### Looking through crystals that contain tin for the right minimum direct gap

We had 13 crystals that contain tin and wanted one with a minimum direct gap of 1.55 eV, give or take 0.20 eV. Each candidate took its own SCAN calculation in VASP 6.6.1, one after the other. We did not relax the structures in these runs. That had been done beforehand with PBEsol. For every candidate the mean atomic mass was on hand from the start, listed in the table below.

| candidate | structure | mean atomic mass (u) |
|---|---|---|
| GeSn2N4 | Pm | 52.3 |
| SrSnO3 | P4/mbm | 50.9 |
| NaLaSn2O6 | I-42m | 49.5 |
| Ge3Sn3N8 | Imm2 | 49.0 |
| ZrSn2Pb3O9 | Amm2 | 72.9 |
| GeSn2Te2Se | P3m1 | 107.4 |
| GeSnTeSe | R3m | 99.5 |
| TiSi2SnO8 | P-4m2 | 29.2 |
| SiGe2Sn | P-4m2 | 73.0 |
| Hf3Sn3N8 | Imm2 | 71.7 |
| CaSn2PbO6 | P4/mmm | 58.1 |
| HfTiSnPbO6 | F-43m | 64.8 |
| Sr2ZrSnO6 | I4/m | 48.1 |

For crystals that contain tin, earlier results suggested that when the mean atomic mass was higher, the minimum direct gap was mostly smaller. That steered the choice.

The first candidate was NaLaSn2O6, and its minimum direct gap came out as 2.64 eV. Since the result was above the target, we moved to a higher mean atomic mass and took HfTiSnPbO6 (64.8 u), which gave 2.45 eV. To bring the value down, the next pick had a higher mean atomic mass. It was SiGe2Sn, whose mean atomic mass was 73.0 u, and the result was 0.21 eV. The linear estimate from the last two results gave a mean atomic mass of about 68.1 u for the target. Nearest among the rest was Hf3Sn3N8, at 71.7 u, with a result of 1.51 eV. So this crystal was the one, and the search ended.